### Searching crystals of four elements for a target density

Which of 12 crystals of four elements has a density of 5.78 g/cm³, within 0.30 g/cm³? You calculate the density for one candidate at a time with PET-OMat-S in UPET.

The mean atomic mass is known for all candidates and appears in the following table.

| candidate | structure | mean atomic mass (u) |
|---|---|---|
| GaB2Sb2As | Imm2 | 68 |
| Hf2Ti2ZnAu | Cm | 119 |
| Ni3PdSiGe | Pmma | 64 |
| Zn2Hg2TeS3 | P3m1 | 94 |
| CrAg6SiO8 | R3 | 53 |
| Hf2CoNi2Si4 | Imm2 | 72 |
| AlGaFe4Co6 | I4/mmm | 56 |
| La2AlCo2As | P4mm | 83 |
| Ti2Al9Ni2Cu2 | P3m1 | 39 |
| NaFeS2O8 | C2/m | 23 |
| Gd2MnAlO6 | R-3 | 49 |
| Ta2WCN2 | Amm2 | 98 |

The choice follows a trend from earlier results for crystals of four elements. Where the mean atomic mass is higher, the density is mostly higher as well.

1. The first candidate is Zn2Hg2TeS3, and its density comes out as 6.14 g/cm³.
2. To bring the value down, you take La2AlCo2As, with a lower mean atomic mass (83 u), and obtain 6.47 g/cm³.
3. The rule of thumb fails for La2AlCo2As, whose result lies further from the target. Other factors besides the mean atomic mass matter, and the search continues. Since the value exceeds the target, Hf2CoNi2Si4 comes next, with a lower mean atomic mass of 72 u. It gives 7.68 g/cm³.
4. The result for Hf2CoNi2Si4 moves away from the target, against the rule of thumb, so the mean atomic mass is not all that counts. The search continues. Since the value exceeds the target, CrAg6SiO8 comes next, with a lower mean atomic mass of 53 u. It gives 5.79 g/cm³.

The value is close enough to 5.78 g/cm³, so this crystal is the answer.